The target is an in-plane stress of -1.73 GPa for FeCoNiPt (Pmmm), with a tolerance of 0.30 GPa. We vary the biaxial strain in the (001) plane and calculate each setting with PBEsol in VASP 6.6.1. The choice is limited to -1, -0.5, +0.5 and +1 %. Runs at other settings are not possible.

We start at +0.5 % and obtain 1.65 GPa. The result so far is too high, and more stretching needs more tensile stress. On that basis the search continues with -0.5 %, which returns -1.76 GPa. The result lies within the tolerance, which completes the search after two runs. Interpolation between the runs puts exactly -1.73 GPa at roughly -0.491 %.